Determination of the strain along [001] under uniaxial stress at which Ni8BiSbAs6 (Fmm2) attains a given uniaxial stress

At what strain along [001] under uniaxial stress does the uniaxial stress of Ni8BiSbAs6 (Fmm2) come to -3.095 GPa? A result within 0.300 GPa is accepted, and each run is made with PBE in VASP 6.6.1. It is assumed that runs are possible at -3, -1.5, +1.5 and +3 % and at no other settings.

First, the calculation is carried out at -1.5 %. The result is -1.517 GPa. The next setting is fixed by the observation that more stretching needs more tensile stress. As the present value is too high, the run is made at -3 %. It gives -3.055 GPa. The target of -3.095 GPa is thus met within the tolerance, and the search is complete after two runs.